The volume per atom of Ba2BiSbO6 (R-3) depends on the biaxial strain in the (0001) plane. Target: 15.803 Å³, tolerance 0.020 Å³. Each run is an r2SCAN calculation in VASP. The calculations cover -1, -0.5, 0, +0.5 and +1 %. No other settings are available.

At 0 %, the first calculation gives 15.730 Å³. It is known that stretching a crystal usually gives it more volume. The value is too low, so +1 % is the next setting. It gives 15.899 Å³. A straight line through the last two runs reaches the target at about +0.43 %. The nearest available setting is +0.5 %. It gives 15.812 Å³. This is within the tolerance. The search ends after three runs.